The task is to find the share of P replaced by Br at which ZnSnP2 (I-42d) has a gap between filled and empty levels of 1.1 eV, give or take 0.1 eV. We use DD-r2SCANH in VASP 6.6.1 and try one setting after another. For these calculations we started from crystal structures that had been relaxed with HSE06. Only 0, 5, 12.5 and 25 % are available as settings for the runs, and any answer must be chosen from among them.

Our first calculation, at 12.5 %, yields 0.8 eV. The value falls short of the target, but we need a second point to see the trend. At 25 % we obtain 0.7 eV.

Since the result got worse, we go in the opposite direction to 5 % and obtain 1.1 eV. The run at 5 % gives 1.1 eV, which meets the target, and the search ends here after three runs.